The aim is to find the strain along [0001] under uniaxial stress at which the volume per atom of SiC (P6_3mc) reaches 10.19 Å³, to within 0.02 Å³. The volume per atom is calculated with r2SCAN in VASP. Calculations are available only at the following settings: -4.5, -3, -1.5 and 0 %.

The search begins at 0 %, which gives 10.32 Å³. As the result to date is too high, and because stretching a crystal usually gives it more volume, the search moves to -1.5 %. This gives 10.20 Å³. The result agrees with the target of 10.19 Å³ within the tolerance, so the search stops here.